**HfO2 (fluorite): the isotropic strain that gives a chosen width of the top valence band**

Goal: the isotropic strain at which the width of the top valence band of HfO2 (fluorite) reaches 1.86 eV, within 0.01 eV. Calculations use PBE in the unnamed code. The choice is limited to -3.94, -1.37, -0.69 and 0 %. Runs at other settings are not possible.

Starting point: 0 %. Result: 1.82 eV. Run one was at an extreme setting. The value was below the target. Only one direction is left to search. -1.37 % was tried next. Result: 1.87 eV. The value is within the tolerance. The target was 1.86 eV. Runs made: two runs. By interpolation, the setting for exactly 1.86 eV is about -1.096 %.